**A search among films with (11-20) faces that contain oxygen for a chosen electron affinity**

Using AM05 in SIESTA, we calculate the electron affinity of 8 films with (11-20) faces that contain oxygen one by one until a value of 4.647 eV, within 0.070 eV, is found. The geometries entering these calculations come from an earlier relaxation with PBEsol. For each candidate, the band gap is already known from earlier calculations, and we list it below.

\begin{tabular}{lrrr}
\hline
candidate & crystal structure & film & band gap (eV) \\
\hline
InAgGe2O6(11-20) & R-3 & 5.2 Å & 1.0 \\
CdSnO3(11-20) & R-3 & 8.2 Å & 1.2 \\
NbCuO3(11-20) & R-3c & 10.3 Å & 0.9 \\
Al2O3(11-20) & R3m & 4.5 Å & 2.9 \\
CdAs2O6(11-20) & P-31m & 4.9 Å & 2.3 \\
LuYO3(11-20) & P6\_3/mmc & 3.6 Å & 3.4 \\
Li2TaNbO6(11-20) & R-3 & 5.2 Å & 3.3 \\
InGaZnO4(11-20) & R3m & 5.0 Å & 1.2 \\
\hline
\end{tabular}

We know from earlier results that, within films with (11-20) faces that contain oxygen, a larger band gap usually comes with a smaller electron affinity, and we let this guide the choice.

1. Starting with InGaZnO4(11-20), we obtain an electron affinity of 4.424 eV.
2. To raise the value, the next candidate is InAgGe2O6(11-20), with a smaller band gap, namely 1.0 eV. Its result is 4.639 eV.

This value lies within the tolerance of the target, so this crystal is the one we were looking for.